Which of 12 films with (100) faces has an ionisation energy of 5.1 eV, within 0.1 eV? Candidates are run in turn with PBE in VASP 6.6.1. Starting point: band gap per candidate, from earlier calculations.

```
candidate	crystal structure	film	band gap (eV)
Pb3SeS2(100)	Imm2	4.3 Å	1.73
Al4GaP5(100)	I-4	4.4 Å	0.76
Ge4Se5S3(100)	C2	15.3 Å	1.40
Si3GeC2(100)	Imm2	8.1 Å	0.26
MgSiO3(100)	C2/m	12.6 Å	4.46
ScTaO4(100)	Cmmm	6.7 Å	1.39
SrCaTi2O6(100)	I-42m	10.9 Å	2.60
Zn2CdS3(100)	Cmc2_1	5.9 Å	2.58
CsNa2BO3(100)	Pmmn	8.8 Å	1.64
In3Sb2P(100)	I-4m2	6.8 Å	0.22
Si5Ge(100)	I-4m2	3.9 Å, H-capped	2.10
TiO2(100)	Pbcn	4.6 Å	3.06
```

Among films with (100) faces, a larger band gap has mostly gone with a higher ionisation energy in earlier results, and the search uses this to choose the next candidate.

The search begins with TiO2(100), for which the result is 7.9 eV.

Too high. Moving to a smaller band gap, Si3GeC2(100) (0.26 eV) is calculated and yields 5.1 eV.

This is the crystal that was looked for, and the search ends.